Selection of a crystal with a specified minimum direct gap from crystals that contain phosphorus

Among 13 crystals that contain phosphorus, one with a minimum direct gap of 0.941 eV, within 0.100 eV, was sought. The minimum direct gap was calculated for one candidate at a time with VASP at the PBEsol level. The mean nearest-neighbour distance of each candidate is known from earlier calculations and is listed below.

| candidate | structure | mean nearest-neighbour distance (Å) |
|---|---|---|
| RbSn2P3O12 | R-3 | 1.67 |
| AlGa2Sb2P | I-4m2 | 2.53 |
| AlIn7AsP7 | Pm | 2.50 |
| MgAgPO4 | Cmcm | 1.72 |
| Al5B2As5P2 | R3m | 2.28 |
| LaP3O8 | Cm | 1.66 |
| KIn3P2Te2 | P-4m2 | 2.72 |
| Al6GaP7 | I-4m2 | 2.37 |
| Ga2InAsP2 | I-4m2 | 2.42 |
| ScNiP | half-Heusler | 2.43 |
| BaSnP2O8 | P-3m1 | 1.69 |
| Al3InAs2P2 | Pmm2 | 2.43 |
| Al2BAs2P | I-4m2 | 2.26 |

Among crystals that contain phosphorus, a larger mean nearest-neighbour distance has mostly been found together with a smaller minimum direct gap in earlier results. The choice of the next candidate is guided by this. AlGa2Sb2P was calculated first, yielding a minimum direct gap of 0.518 eV. A result below the target was obtained, so Ga2InAsP2 was selected, having a smaller mean nearest-neighbour distance of 2.42 Å. The calculation gave 0.701 eV. A linear estimate from the last two results placed the target at a mean nearest-neighbour distance of about 2.28 Å. The nearest candidate left was Al5B2As5P2 (2.28 Å), which gave 0.302 eV. Against expectation, the value for Al5B2As5P2 lies further from the target. Evidently the mean nearest-neighbour distance does not determine the outcome alone. The search was continued. Since the last result was too low, a candidate with a smaller mean nearest-neighbour distance was taken. For Al2BAs2P (2.26 Å), 0.953 eV was obtained. This crystal meets the tolerance and is recorded as the result of the search, which required four runs.